The task is to find, among 14 crystals that contain bismuth, one whose band gap equals 3.21 eV within 0.20 eV. Each candidate is calculated in turn with VASP 6.6.1 at the PBEsol0 level. Structural relaxation was carried out in advance with PBEsol.

For each candidate, the mean atomic mass is available in advance, as shown below.

```json
[
  {"candidate": "La4Pt4Bi3Sb", "structure": "P-43m", "mean atomic mass (u)": 174},
  {"candidate": "NiSnBi2O6", "structure": "R3", "mean atomic mass (u)": 69},
  {"candidate": "Sc3BiO6", "structure": "R3", "mean atomic mass (u)": 44},
  {"candidate": "BaLaBiI8", "structure": "C2", "mean atomic mass (u)": 136},
  {"candidate": "Al3BiO6", "structure": "R3", "mean atomic mass (u)": 39},
  {"candidate": "NiPbBi2O6", "structure": "R3", "mean atomic mass (u)": 78},
  {"candidate": "TaBiO4", "structure": "I4_1/a", "mean atomic mass (u)": 76},
  {"candidate": "Bi4TeSeO4", "structure": "Cmmm", "mean atomic mass (u)": 111},
  {"candidate": "TaBiO4", "structure": "I4_1/amd", "mean atomic mass (u)": 76},
  {"candidate": "Y2ScBiO6", "structure": "R3", "mean atomic mass (u)": 53},
  {"candidate": "NbBiO4", "structure": "Pmn2_1", "mean atomic mass (u)": 61},
  {"candidate": "LaPtBi", "structure": "half-Heusler", "mean atomic mass (u)": 181},
  {"candidate": "Ag2Bi2TeSCl4", "structure": "Amm2", "mean atomic mass (u)": 94},
  {"candidate": "TaBiO4", "structure": "Pmn2_1", "mean atomic mass (u)": 76}
]
```

The choice is guided by earlier results for crystals that contain bismuth, in which the band gap is mostly smaller where the mean atomic mass is higher.

Starting with LaPtBi, the result is 0.74 eV. Too low a value calls for a lower mean atomic mass, and Bi4TeSeO4, with 111 u, is calculated next, yielding 1.29 eV. As the value lies below the target, Y2ScBiO6 is selected, having a lower mean atomic mass of 53 u. It gives 4.87 eV. A straight line through the last two results puts the target at a mean atomic mass of about 80 u. Of the candidates left, NiPbBi2O6 comes nearest, at 78 u. It gives 3.23 eV. The search is ended here, since this crystal is the one sought. It was found after four runs.